We want the pressure at which MoSi2 (I4/mmm) has a density of 6.38 g/cm³, with a tolerance of 0.01 g/cm³. Each run is an RPBE calculation in Quantum ESPRESSO. Only the following settings can be used in a run: 0, 2.5, 5 and 7.5 GPa.

We start at 0 GPa. The result is 6.16 g/cm³. The next run uses 2.5 GPa and gives 6.24 g/cm³. This choice follows from two facts: the value so far is too low, and pressure raises the density. A straight line through the last two runs reaches the target at about 6.9 GPa. The nearest available setting is 7.5 GPa, and it gives 6.38 g/cm³. The result meets the target of 6.38 g/cm³ within the tolerance. The search stops here.